Searching crystals that contain phosphorus for a given Debye temperature

Which of 10 crystals that contain phosphorus has a Debye temperature of 506.67 K, within 10.00 K? To answer this, the candidates are calculated one at a time with PET-OMAD-S in UPET. The mean atomic mass is already known for all candidates. It is given in the table below.

\begin{tabular}{lr}
\hline
candidate & mean atomic mass (u) \\
\hline
Al2In3P4N (R3m) & 53.63 \\
SnPbPCl (P2/m) & 98.08 \\
Ga2InP3 (I-4m2) & 57.86 \\
Ga3InP4 (I-42m) & 55.99 \\
Al2GaSb2P (Cm) & 66.36 \\
CdSnBiP (R3m) & 117.77 \\
SrFe2P2 (I4/mmm) & 52.25 \\
B3P2N (Imm2) & 18.06 \\
GaBP2 (P3m1) & 35.62 \\
Al3P2N (P3m1) & 26.15 \\
\hline
\end{tabular}

Among crystals that contain phosphorus, the mean atomic mass and the Debye temperature mostly move in opposite directions. So a higher mean atomic mass points to a lower Debye temperature. This guides the next choice.

The first candidate is CdSnBiP. Its Debye temperature comes out as 148.92 K. This is too low. So the next candidate should have a lower mean atomic mass. It is Ga2InP3, with a mean atomic mass of 57.86 u. It gives 342.14 K. The value is too low. So the search moves to a lower mean atomic mass. The next candidate is GaBP2 (35.62 u), which gives 550.17 K. The value is too high. So the search moves to a higher mean atomic mass. The next candidate is SrFe2P2 (52.25 u), which gives 425.67 K. The wanted mean atomic mass lies between 35.62 u and 52.25 u, judging by the results and the rule that guided the search. No untried candidate falls in this range. The search therefore ends here, after four runs. The closest value was 550.17 K, for GaBP2.